For LiLu4AlSe8 (F-43m), the biaxial strain in the (110) plane required for an in-plane stress of 1.16 GPa within 0.20 GPa is located by successive PET-MAD-S 1.6 runs in UPET 0.3.1. Calculations are available only at the following settings: -2.4, -1.2, +1.2 and +2.4 %.

The first setting, -2.4 %, yields -2.25 GPa.

The current value is too low. Since more stretching needs more tensile stress, the next run uses -1.2 % and gives -1.15 GPa.

A straight line through the last two runs reaches the target at about +1.3 %. The nearest available setting, +1.2 %, gives 1.13 GPa.

With this result inside the tolerance, the search concludes after three runs.